# TiTaNb2N4 (P3m1): the biaxial strain in the (0001) plane required for a specified density of states near the Fermi level

The question addressed here was at which biaxial strain in the (0001) plane the density of states near the Fermi level of TiTaNb2N4 (P3m1) would equal 0.222 states/eV per atom to within 0.005 states/eV per atom. It was answered with PBEsol calculations in CP2K. Structural relaxation had been carried out beforehand with r2SCAN, and those structures were used without change. The grid of settings comprised -3, -1.5, 0, +1.5 and +3 % only.

At 0 %, the initial calculation yielded 0.262 states/eV per atom.

The value was too high. To establish which way to proceed, a second run was carried out at −1.5 %, with the result 0.240 states/eV per atom.

The straight line through the previous two runs crossed the target at about −2.7 %. At −3 %, the setting nearest to this, the value was 0.225 states/eV per atom.

This lay close enough to the target of 0.222 states/eV per atom, and the search stopped after three runs.